# The volume per atom that gives MoSb (rock salt) a chosen pressure

The question here is at which volume per atom the pressure of MoSb (rock salt) reaches 6.0 GPa, within 0.9 GPa. It is answered with PBE calculations in VASP 6.6.1. Calculations for this entry are available only at 19.871, 20.186, 20.607, 21.028, 21.03, 21.448, 21.869, 22.499 and 23.13 Å³.

Starting at 23.13 Å³, the calculation gives -9.5 GPa. So far the result is too low. It is known that a smaller volume means a higher pressure, so 21.03 Å³ is the natural next step, and it gives -0.4 GPa. Taking a straight line through the previous two runs, the target falls at about 19.553 Å³, and the closest setting that can be used, 19.871 Å³, produces 7.9 GPa. A linear estimate from the last two results puts the target near 20.136 Å³, so the next run is at 20.186 Å³, the closest setting available, and gives 5.5 GPa. This meets the target of 6.0 GPa within the tolerance, and the search is complete.